To find the share of Se replaced by S at which Cu2HgSnSe4 (I-42m) attains a formation energy of -0.2566 eV/atom, within 0.0040 eV/atom, we performed a series of SOGGA calculations with VASP 6.6.1. Since runs are possible only at 0, 25, 50, 75 and 100 %, the answer is restricted to these values.

An initial calculation at 75 % yields -0.2948 eV/atom. Being too low, this result called for a second run to establish the direction of change. At 25 %, we obtain -0.2541 eV/atom. This is close enough to the target of -0.2566 eV/atom to fall within the tolerance, which ended the search. If one interpolates between the runs, the target of exactly -0.2566 eV/atom is reached near 28.1 %.